The question is at which pressure the lattice parameter a of Al2CoRu (Heusler) reaches 5.78 Å, within 0.01 Å. We answer it with PET-OMat-S calculations in UPET. Only the settings 0, 5, 10, 15 and 20 GPa can be used here, so any value in between has to be judged from these runs.

Starting at 15 GPa, we obtain 5.74 Å. At this point the result is too low. It is known that pressure usually shortens the lattice parameters. Following that, the next run uses 5 GPa, and the value there is 5.82 Å. Drawing a straight line through the last two results, the target falls at about 10.0 GPa. The nearest setting we can use is 10 GPa. It gives 5.78 Å. This is acceptably close to the target of 5.78 Å, so the search is complete.